Identifying a crystal with a prescribed formation energy among crystals that contain gallium

Among 12 crystals that contain gallium, one with a formation energy of -0.28 eV/atom within 0.02 eV/atom is sought. Candidates are calculated one after the other with PBEsol using GPAW.

The following table lists the mean nearest-neighbour distance of the candidates, taken from earlier calculations.

| candidate | structure | mean nearest-neighbour distance (Å) |
|---|---|---|
| LuGaO3 | P6_3/mmc | 2.01 |
| Ga2AsP | R3m | 2.38 |
| AlGaIn8As10 | Cm | 2.56 |
| GaAgAu2 | F-43m | 2.80 |
| Ga5InAs6 | P31m | 2.47 |
| Al2GaIn2As5 | C2 | 2.49 |
| ZrGa2Fe2 | I4/mmm | 2.50 |
| GaInCu2S4 | I-42m | 2.31 |
| Ta2GaMo | Heusler | 2.77 |
| Ga2Ru | Fddd | 2.56 |
| AlGa2BAs4 | P3m1 | 2.32 |
| GaAg | CsCl type | 2.80 |

In selecting candidates, use is made of the observation, based on earlier results for crystals that contain gallium, that a larger mean nearest-neighbour distance is mostly associated with a higher formation energy.

As the first candidate, Ta2GaMo is calculated, yielding a formation energy of 0.00 eV/atom. This value is too high, so a crystal with a smaller mean nearest-neighbour distance is considered next: AlGaIn8As10, whose mean nearest-neighbour distance is 2.56 Å. It gives -0.23 eV/atom. A linear estimate from the last two results puts the target near a mean nearest-neighbour distance of 2.51 Å. The closest remaining candidate is ZrGa2Fe2 (2.50 Å), which yields -0.28 eV/atom. The deviation from the target lies within the tolerance. This crystal is accordingly the one sought, found after three runs.